The aim is to locate the biaxial strain in the (010) plane for which Zr2TiNiSi4 (Pm) has a mean nearest-neighbour distance of 2.4202 Å, accurate to 0.0010 Å, and VASP calculations at the PBEsol level serve this purpose. Because runs can be performed only at -3, -2, -1 and 0 %, the discussion that follows is confined to these settings.

Starting at 0 %, one obtains 2.4367 Å. The result so far was too high, and since stretching a crystal usually moves its atoms apart, the next run used -1 %, which gave 2.4282 Å. Linear estimation from the two most recent results places the target near -1.9 %. The closest setting on offer is -2 %, where the result is 2.4203 Å. Since this meets the target of 2.4202 Å within the tolerance, the search ended here, having required three runs in all.